Which biaxial strain in the (0001) plane gives MgAg (R-3m) a volume per atom of 16.3 Å³, within 0.1 Å³? This is found by calculation, with LDA in Quantum ESPRESSO. Runs are possible only at -4.5, -3, -1.5 and 0 %.

The first run, at 0 %, gives 17.3 Å³.

So far the result is too high. It is known that stretching a crystal usually gives it more volume. The search therefore moves to -1.5 %, which gives 16.9 Å³.

That moved towards the target without reaching it, so the next run goes further, to -3 %. It gives 16.6 Å³.

Drawing a straight line through the last two results puts the target near -4.5 %. At -4.5 %, the nearest available, the value is 16.3 Å³.

That is within the tolerance, so the search ends here.

The runs so far, listed in the order in which they were carried out.

```
strain (%)  volume per atom (Å³)
0                           17.3
-1.5                        16.9
-3                          16.6
-4.5                        16.3
```